**Finding the biaxial strain in the (001) plane at which GaAlSb2 (P-4m2) reaches a target mean nearest-neighbour distance**

At which biaxial strain in the (001) plane does the mean nearest-neighbour distance of GaAlSb2 (P-4m2) reach 2.68 Å, within 0.01 Å? Calculations with PBEsol in Quantum ESPRESSO answer this. Runs can only be done at -1.2, 0, +1.2 and +2.4 %. Nothing in between is available.

At 0 %, the first calculation yields 2.65 Å.
We know that stretching a crystal usually moves its atoms apart. With the value so far too low, the next setting to try is +2.4 %. It gives 2.68 Å.
The run at +2.4 % gives 2.68 Å, which meets the target, after two runs in total.